The goal is to find, among 10 crystals that contain potassium, one with a band gap of 2.42 eV to within 0.30 eV. We compute the band gap candidate by candidate, using r2SCAN in VASP. For the structures, we used ones already relaxed with PBEsol, a separate method from the one used here. What we have to start with is the mean atomic mass of each one:

```
candidate         structure  mean atomic mass (u)
K2AgF3                P-3m1                    41
Rb2KScF6              Fm-3m                    37
KAsF4                Pmn2_1                    32
K4BiPCl12              R-3m                    46
KLaTi2O6               Pmm2                    37
KMgF3      cubic perovskite                    24
K2HfSb2S6               P-3                    63
KMnTlF4                I4mm                    53
KSnAs                P6_3mc                    78
KLiTaNbO6                C2                    42
```

Here is what guides the choice: among crystals that contain potassium, a higher mean atomic mass mostly goes with a smaller band gap, going by earlier results. The first candidate is KAsF4, and it gives 5.16 eV. The result exceeds the target, and the search turns to a higher mean atomic mass. The choice is K4BiPCl12, at 46 u, which yields 0.93 eV. A straight line through the last two results puts the target at a mean atomic mass of about 41 u. Of the candidates left, K2AgF3 is nearest, at 41 u, and gives 2.55 eV. So this is the crystal we were looking for.